Question: which biaxial strain in the (0001) plane gives ZnCdSe2 (R3m) a mean nearest-neighbour distance of 2.508 Å, within 0.001 Å? It is answered by runs with vdW-DF-cx in SIESTA 5.4.2. Runs can be done only at -1, 0, +1 and +2 %.

At 0 %, the first run gives 2.502 Å. Next step: +1 %, chosen because the value is too low and stretching a crystal usually moves its atoms apart. This run gives 2.508 Å. Since this lies within the tolerance of the target value, no further runs are needed.